**Search over pressure for a target volume per atom of Zr2CS (P6_3/mmc)**

At which pressure does the volume per atom of Zr2CS (P6_3/mmc) reach 15.079 Å³, within 0.030 Å³? MACE-MPA-0 calculations in MACE answer this. Calculations are available only at 0, 2.5, 5 and 7.5 GPa.

A first calculation at 0 GPa yields 15.508 Å³.

The current result is too high, and pressure lowers the volume per atom. The search therefore moves to 5 GPa. This gives 15.091 Å³. The result lies within the tolerance, and the search stops here.